The task is to find, among 12 films that contain arsenic, a crystal whose ionisation energy is 5.098 eV within 0.020 eV. Each candidate is computed in turn with PBE in GPAW.

The band gap of each candidate is known from earlier calculations and is listed in the table below.

| candidate | crystal structure | film | band gap (eV) |
|---|---|---|---|
| AlIn2As3(11-20) | P3m1 | 6.4 Å | 0.53 |
| AlGa2Sb2As(11-20) | P3m1 | 4.3 Å | 1.33 |
| In3SbAsP(11-20) | P3m1 | 6.6 Å | 0.55 |
| Al2In3As4P(010) | Cm | 4.2 Å | 1.76 |
| GaInAs2(11-20) | R3m | 8.4 Å | 0.95 |
| In4SbAsP2(010) | Cm | 10.9 Å | 0.73 |
| GaAlAs2(11-20) | P3m1 | 8.1 Å | 1.58 |
| ZnSiAsP(11-20) | – | 8 Å, As at the surface | 0.15 |
| Al5As2P3(100) | Imm2 | 5.9 Å | 0.31 |
| In5Sb2As3(110) | – | 11 Å, Sb at the surface | 0.35 |
| AlB2AsP2(11-20) | P3m1 | 3.5 Å | 1.52 |
| CrCuAsBr(11-20) | R3m | 7.4 Å | 0.33 |

Earlier results for films that contain arsenic show that those with a larger band gap mostly have a higher ionisation energy. This guides the choice of the next candidate.

The first candidate is In3SbAsP(11-20), whose ionisation energy comes out as 4.922 eV. As the value falls short of the target, the next candidate should have a larger band gap. This is GaInAs2(11-20), at 0.95 eV, which gives 4.966 eV. To bring the value up, the next candidate has a larger band gap: AlGa2Sb2As(11-20) (1.33 eV). It returns 5.081 eV. Here we have found the crystal in question, and no further run is needed.